Finding the biaxial strain in the (0001) plane that gives La2O3 (P-3m1) a target band gap

For La2O3 (P-3m1), I want the biaxial strain in the (0001) plane that puts the band gap at 4.14 eV, within 0.02 eV. The runs use r2SCAN in Quantum ESPRESSO 7.5. The geometries used here had been relaxed with PBEsol in advance. Only the settings 0, +0.75, +1.5 and +2.25 % can be calculated here.

I start at 0 %, which gives 4.28 eV.

At the extreme setting used first, the computed value is too high. The remaining settings lie on a single side, and +1.5 % is taken next. It gives 4.10 eV.

I next take +0.75 %, between 0 % and +1.5 %, since the target lies between their results. This gives 4.20 eV.

No setting meets the tolerance. The target of 4.14 eV lies between the results for +0.75 % and +1.5 %, which are neighbours, but neither is close enough. The closest is +1.5 % with 4.10 eV, and a straight line between the two results reaches the target at about +1.20 %.